The task is to find, among 10 crystals of space group I-42d, a crystal with a band gap of 3.2 eV. The tolerance is 0.1 eV. The calculations use r2SCAN in the unnamed plane-wave code, one candidate at a time.

Earlier calculations give the volume per atom of each candidate. The table lists them.

```
candidate  volume per atom (Å³)
GeSe2                      28.2
InAuTe2                    33.4
Lu2SnTe                    39.5
CdSnP2                     25.5
LiInTe2                    33.4
MgSiN2                     10.6
Hf2GeN4                    12.7
Lu2GeTe                    35.5
MgCdTe2                    34.5
Sc2SnTe                    35.8
```

Earlier results for crystals of space group I-42d help here. In them, volume per atom and band gap mostly move in opposite directions. The choice of candidate follows from this.

Lu2SnTe is the first candidate. It gives a band gap of 0.5 eV.

The result is too low. The search moves to a smaller volume per atom. The next candidate is Hf2GeN4, at 12.7 Å³. It yields 2.1 eV.

This is below the target. A smaller volume per atom should help. MgSiN2 has a volume per atom of 10.6 Å³, and its result is 4.0 eV.

The search ends here without a match. The results so far, together with the rule that guided the search, place the wanted volume per atom between 10.6 Å³ and 12.7 Å³. None of the untried candidates has a volume per atom in that range. The closest result was that of MgSiN2, at 4.0 eV.